### Setting biaxial strain in the (10-10) plane to reach a chosen minimum direct gap in AlN (wurtzite)

The aim is to find the biaxial strain in the (10-10) plane at which AlN (wurtzite) attains a minimum direct gap of 6.865 eV (tolerance 0.010 eV). Calculations with GLLB-SC in GPAW 26.7.0 are used to answer this. Prior to these calculations, all structures were relaxed using LDA. Only the settings -0.8, 0, +0.8 and +1.6 % are accessible to the calculations.

At 0 %, the initial calculation yields 6.800 eV.

Since the value is too low and the direction is not yet known, −0.8 % is tried next. The result is 6.870 eV.

This meets the target within the tolerance. The search concludes after two runs.